## Which biaxial strain in the (001) plane gives Ta3WO8 (Cmmm) the volume per atom we want?

Using PBE in VASP, I look for the biaxial strain in the (001) plane at which the volume per atom of Ta3WO8 (Cmmm) equals 12.245 Å³, within 0.030 Å³. I can only run the calculations at 0, +1, +2 and +3 %, so the answer must be picked from these settings.

Starting at +2 %, I obtain 12.140 Å³.

The current result is too low. I use the fact that stretching a crystal usually gives it more volume to choose the side, and run +3 %. The result is 12.308 Å³.

Neither +2 % nor +3 % gives a result within the tolerance, although they are neighbours and 12.245 Å³ lies between their results. There is no setting in between to try. The closest is +3 %, at 12.308 Å³, and a straight line between the two results suggests about +2.6 %.